## A search of crystals that contain cadmium for a specified maximum zone-centre phonon frequency without LO shift

We search among 10 crystals that contain cadmium for a crystal with a maximum zone-centre phonon frequency without LO shift of 660.4 cm⁻¹, within 10.0 cm⁻¹. We calculate the maximum zone-centre phonon frequency without LO shift for one candidate at a time with SevenNet-0 in SevenNet.

For each candidate, the bulk modulus is known from earlier calculations, as the following table shows.

| candidate | structure | bulk modulus (GPa) |
|---|---|---|
| CaZn2CdO4 | Pm | 81 |
| Al2Cd3O6 | R3m | 124 |
| MnCdSe2 | I-42d | 53 |
| ZnGa4CdO8 | C2/m | 174 |
| KLaCd2O4 | P4/mmm | 50 |
| Mg2ZnCd2Te5 | R3m | 37 |
| Mg2ZnCd3S6 | P2/m | 44 |
| TiCdSO2 | P4/mmm | 146 |
| Ba4ZnCdSn2 | R-3m | 20 |
| Ba3Cd3SiGe2 | R32 | 41 |

Earlier results for crystals that contain cadmium show that those with a higher bulk modulus mostly have a higher maximum zone-centre phonon frequency without LO shift, and this guides the choice of candidates.

For CaZn2CdO4, the first candidate, the calculation gives 513.5 cm⁻¹.

The value falls short of the target. We therefore choose Al2Cd3O6, whose bulk modulus is higher at 124 GPa, and obtain 583.2 cm⁻¹.

A linear estimate from the last two results places the target near a bulk modulus of 172 GPa. The nearest remaining candidate, ZnGa4CdO8 with 174 GPa, yields 657.0 cm⁻¹.

The value matches the target of 660.4 cm⁻¹ within the tolerance, so this crystal ends the search after three runs.